PBE calculations in SIESTA, one candidate at a time, are used to find which of 15 crystals of space group C2/m reaches a mean nearest-neighbour distance of 2.7355 Å within 0.0400 Å. Each candidate's mean atomic mass is available beforehand:

| candidate | mean atomic mass (u) |
|---|---|
| FeCo3 | 58.16 |
| RhIr3 | 169.89 |
| Ca6InAu | 69.03 |
| LaPb2PS6 | 77.66 |
| Zr7HfC8 | 57.07 |
| Ca6GaAu | 63.40 |
| Li2ScSbS4 | 38.60 |
| Ca6AlAu | 58.05 |
| Li5SbO5 | 21.50 |
| CdBiS2Br | 93.08 |
| Ta3Nb4N7 | 72.32 |
| Hf2GeSnO8 | 56.36 |
| ZrTi5N6 | 34.55 |
| Sr2TaInN4 | 65.88 |
| Cd5Se3S2 | 86.31 |

Guided by earlier results, in which crystals of space group C2/m with a higher mean atomic mass mostly show a larger mean nearest-neighbour distance, the search proceeds accordingly.

The calculation begins with Ta3Nb4N7 and yields 2.1836 Å.

The result falls short of the target. Next is CdBiS2Br, with a higher mean atomic mass of 93.08 u, which yields 2.6800 Å.

To raise the result, the next candidate has a higher mean atomic mass: RhIr3 at 169.89 u, yielding 2.7197 Å.

This crystal meets the target of 2.7355 Å, ending the search after three runs.